## Finding the biaxial strain in the (001) plane at which GaIn3Sb4 (Cm) has the desired mean nearest-neighbour distance

At what biaxial strain in the (001) plane does the mean nearest-neighbour distance of GaIn3Sb4 (Cm) reach 2.7791 Å, within 0.0008 Å? This is determined by calculations with PBE in VASP. The runs are restricted to the settings -1.5, -1, -0.5 and 0 %. Intermediate values cannot be computed.

A first run is made at 0 %. It gives 2.7846 Å. As stretching a crystal usually moves its atoms apart, and the present result is too high, the setting −1 % lies on the appropriate side. Its run gives 2.7740 Å. Drawing a straight line through the last two results places the target at about −0.52 %. The run is made at −0.5 %, the nearest setting, and gives 2.7794 Å. This agrees with the target of 2.7791 Å within the tolerance. The search stops.